# Screening crystals of three elements by volume per atom

Which of 14 crystals of three elements has a volume per atom of 27.030 Å³, within 0.800 Å³? You calculate the volume per atom for one candidate at a time with PBE in VASP. You start from the known mean atomic masses of the candidates, listed below.

```json
[
  {"candidate": "Dy2Ni2P3 (Cmcm)", "mean atomic mass (u)": 76.47},
  {"candidate": "GaAl3N4 (P6_3mc)", "mean atomic mass (u)": 25.84},
  {"candidate": "Cr3BSb (Cmcm)", "mean atomic mass (u)": 57.71},
  {"candidate": "Fe3Ni3Si2 (Pmmm)", "mean atomic mass (u)": 49.97},
  {"candidate": "Ge4SeS3 (C2/m)", "mean atomic mass (u)": 58.21},
  {"candidate": "Ga5Sb3As2 (R3m)", "mean atomic mass (u)": 86.37},
  {"candidate": "Sr3LaSi8 (R32)", "mean atomic mass (u)": 52.20},
  {"candidate": "SiGe3Sn2 (Cm)", "mean atomic mass (u)": 80.57},
  {"candidate": "SiSn3C (R3m)", "mean atomic mass (u)": 79.25},
  {"candidate": "Sr3Ni2As4 (C2/c)", "mean atomic mass (u)": 75.55},
  {"candidate": "Nb2Cr4Ge5 (Ibam)", "mean atomic mass (u)": 68.81},
  {"candidate": "Al2BiSb (I-42d)", "mean atomic mass (u)": 96.18},
  {"candidate": "In4AuSb5 (R3m)", "mean atomic mass (u)": 126.50},
  {"candidate": "SrZn2Si2 (P-3m1)", "mean atomic mass (u)": 54.91}
]
```

Past results for crystals of three elements guide the search. In these crystals a higher mean atomic mass mostly means a larger volume per atom.

For Al2BiSb, the first candidate, you obtain 31.689 Å³. That is too high, so the next candidate has a lower mean atomic mass: SiSn3C, with 79.25 u. It gives 23.985 Å³. A straight line through the last two results puts the target at a mean atomic mass of about 85.94 u. Of the candidates left, Ga5Sb3As2 comes nearest with 86.37 u, and it gives 27.497 Å³. That matches the target of 27.030 Å³, and the search ends after three runs.